### Search over pressure for a given volume per atom of Al3In2As3P2 (R3m)

This part of the data set records a search for the pressure that brings the volume per atom of Al3In2As3P2 (R3m) to 22.6 Å³, to within 0.1 Å³, using calculations with PBEsol in the unnamed plane-wave code. Because runs are possible only at 0, 2, 4 and 8 GPa, any setting outside this list lies beyond what the data set can address.

The first run, at 2 GPa, gives 23.2 Å³.

The value so far was too high, and since pressure lowers the volume per atom, the search moved to 4 GPa, which gave 22.6 Å³. The result falls within the tolerance around the target 22.6 Å³, which ended the search after two runs.